Which of 13 crystals of space group C2 has a minimum direct gap of 2.14 eV, within 0.10 eV? I calculate the minimum direct gap with PBEsol in VASP, one candidate at a time. For each candidate, the mean nearest-neighbour distance is known from earlier work, and I collect the values in the following table.

```
candidate,mean nearest-neighbour distance (Å)
Li2In2Te3S,2.557
ZnCu2SiSe2S2,2.245
NaCuH2Se2,1.861
AlGa3Ag4Te8,2.661
HfW2O6,1.913
TaNbAl2S8,2.267
AlGaP2Se8,2.263
SiS2,2.136
HfSiO4,1.698
SiGeS2O2,1.856
In7As2P5,2.558
Al3GaCd2S8,2.301
Lu2TaNbO8,1.953
```

To pick candidates, I rely on what earlier results show for crystals of space group C2: those with a larger mean nearest-neighbour distance mostly have a smaller minimum direct gap. The first candidate is ZnCu2SiSe2S2, and its minimum direct gap comes out as 0.82 eV. This is too low, so I take a crystal with a smaller mean nearest-neighbour distance next: HfW2O6, whose mean nearest-neighbour distance is 1.913 Å. It gives 0.55 eV. The rule of thumb fails for HfW2O6, whose result moved away from the target. Clearly mean nearest-neighbour distance does not decide everything. I continue. Since the value is too low, I move to SiGeS2O2, whose mean nearest-neighbour distance is smaller at 1.856 Å. The result is 2.39 eV. The result is above the target. I therefore choose NaCuH2Se2, with a larger mean nearest-neighbour distance of 1.861 Å, and get 2.15 eV. This is the crystal I was after, which ends the search.